In this exercise we look for the share of As replaced by P at which AlAs (zinc blende) has a mean nearest-neighbour distance of 2.3660 Å, within 0.0030 Å. The calculations are done with PET-MAD-S 1.6+D3(BJ) in UPET 0.3.1. In this exercise the calculations can be carried out only at the settings 0, 25, 50, 75 and 100 %, so the answer must be chosen from among these values.

A first calculation at 50 % yields 2.3920 Å. Because the value is too high and one point fixes no direction, we take a second point at 100 %, where we find 2.3601 Å. The results at 50 % and 100 % bracket the target, so we choose 75 % between them. This gives 2.3757 Å. The search therefore ends without a setting that satisfies the tolerance. Between the neighbouring settings 75 % and 100 % the result passes through the target of 2.3660 Å, but neither run lands close enough to it. The best we can offer is 100 %, with 2.3601 Å. Interpolating linearly between the two results, we would expect to reach the target at about 91 %.

The following table brings the runs together in the order in which they were made, so the steps of the exercise can be followed at a glance.

```
share replaced (%),mean nearest-neighbour distance (Å)
50,2.3920
100,2.3601
75,2.3757
```